## The biaxial strain in the (001) plane at which SiGe (Pmma) reaches a target strain normal to the plane

At which biaxial strain in the (001) plane does the strain normal to the plane of SiGe (Pmma) reach -0.71 %, within 0.07 %? This is answered by calculations with PET-OMat-S in UPET. Within this protocol, a run can be made at each of -1, -0.5, +0.5 and +1 %, and at no setting outside this list.

At +0.5 %, the starting point, the calculation gives -0.37 %.

So far the result is too high. It is known that a crystal that is stretched in a plane usually gets thinner across it. The search therefore continues with +1 %, and the calculation returns -0.74 %. With this the target of -0.71 % is met within the tolerance, and the search is complete.